Our task concerns NbS (NiAs type). We look for the strain along [1-100] under uniaxial stress at which its transverse strain is 0.469 %, within 0.100 %. The calculations use r2SCAN and run in the unnamed code. Keep in mind that only a few settings are available. They are -3, -1.5, +1.5 and +3 %.

First we try +3 %. We obtain -0.936 %. The current value is too low. Here the physics helps, since a crystal that is stretched in one direction usually shrinks across it. The next setting is therefore +1.5 %. It gives -0.471 %. Draw a straight line through the last two runs. It reaches the target at about -1.5 %. The nearest available setting is -1.5 %, which gives 0.485 %. This value lies within the tolerance. The search ends after three runs.